# Tuning the density of MgO (rock salt) through the share of O replaced by Se

Calculations with LDA in Quantum ESPRESSO 7.5 are used to find the share of O replaced by Se at which MgO (rock salt) has a density of 4.157 g/cm³, to within 0.030 g/cm³. At settings other than 0, 25, 75 and 100 %, no runs could be done.

The first run, at 100 %, gives 4.374 g/cm³. With the first run at the limit of the range and its value too high, only the settings on the far side were left to try. 25 % came next and gave 3.840 g/cm³. The last two runs give a linear estimate of about 70 %. The nearest setting to this is 75 %, where the result is 4.178 g/cm³. This meets the target within the tolerance, which ended the search.